## Finding the pressure that gives TaIrO4 (P2_1/c) a chosen lattice parameter c

We want to know at which pressure the lattice parameter c of TaIrO4 (P2_1/c) comes to 4.932 Å, allowing a deviation of 0.005 Å. Calculations with MACE-MPA-0 in MACE 0.3.16 give the answer. The runs can only be made at the following settings: 0, 5, 10, 15 and 20 GPa.

At 0 GPa, the first run gives a value of 5.040 Å. At this point the value is too high. It is known that pressure usually shortens the lattice parameters, so the search moves to 5 GPa. The result there is 5.009 Å.

We are closer now, but not yet there. Going further in the same direction, to 15 GPa, yields 4.955 Å. The last two runs define a straight line, which crosses the target at about 19.3 GPa. At 20 GPa, the nearest available setting, the result is 4.931 Å. This meets the tolerance, and the search finishes.

The following table shows each of the runs described above, in chronological order.

```
pressure (GPa)  c (Å)
0               5.040
5               5.009
15              4.955
20              4.931
```